**Selecting a crystal by density of states near the Fermi level from crystals that contain titanium**

The task is to find, among 15 crystals that contain titanium, one with a density of states near the Fermi level of 0.46 states/eV per atom within 0.02 states/eV per atom. Candidates are calculated one by one with r2SCAN in the unnamed plane-wave code.

The following table lists the mean nearest-neighbour distance for every candidate, taken from earlier calculations.

```
candidate           mean nearest-neighbour distance (Å)
TiTa3C4 (Pmmm)                                     2.20
TiAl3Ni2 (P-3m1)                                   2.49
Ti2CdSi (Pmmm)                                     2.75
Ti3N (P6_322)                                      2.07
TiAlMoC (P6_3mc)                                   2.27
Ti4InGeC2 (P-6m2)                                  2.31
Ti2NbVN4 (Cmmm)                                    2.10
HfTi2NbSi4 (Pmmm)                                  2.62
Ti5Al2C3 (R-3m)                                    2.26
TiTaC2 (P4/mmm)                                    2.20
TiNb2Ru3 (P4/mmm)                                  2.69
TiB2 (P6/mmm)                                      1.96
Ti2Pd3WGe3 (Amm2)                                  2.54
Ti2TaSi4Ge2 (C222)                                 2.56
Ti2Ga3 (P4/m)                                      2.63
```

Among crystals that contain titanium, a larger mean nearest-neighbour distance has mostly gone with a higher density of states near the Fermi level in earlier results, and the search uses this as a guide. For the first candidate, Ti2NbVN4, the density of states near the Fermi level comes out as 0.50 states/eV per atom. The value is too high. With a smaller mean nearest-neighbour distance of 2.07 Å, Ti3N is next and gives 0.47 states/eV per atom. This is the crystal that was looked for, and the search stops here.